**Finding the strain along [001] under uniaxial stress at which RbCaIBr2 (Pmma) has the desired uniaxial stress**

To find the strain along [001] under uniaxial stress at which RbCaIBr2 (Pmma) has a uniaxial stress of -0.490 GPa (within 0.050 GPa), I ran PBE calculations in VASP. Runs are restricted to the following settings: -2.4, -1.2, +1.2 and +2.4 %.

At -1.2 %, the first calculation gives -0.237 GPa. So far the value is too high. The next setting follows from the fact that more stretching needs more tensile stress, which points to -2.4 %. Its result is -0.468 GPa. That result is within the tolerance of the target, which ends the search.